The aim of this experiment is to find the thickness of a film with (11-20) faces at which MgO (wurtzite) has an electron affinity of 2.083 eV, with a tolerance of 0.006 eV. The runs use HSE06 in VASP. All calculations start from structures that were relaxed earlier with r2SCAN. Within this protocol, a run can be made at each of 5, 6.6, 8.3 and 9.9 Å, and at no setting outside this list.

At 6.6 Å, the starting point, the calculation gives 2.155 eV. The value lies above the target, and a single point does not tell the direction, so we try 9.9 Å next and obtain 2.079 eV. With this the target of 2.083 eV is met within the tolerance, and the search is complete.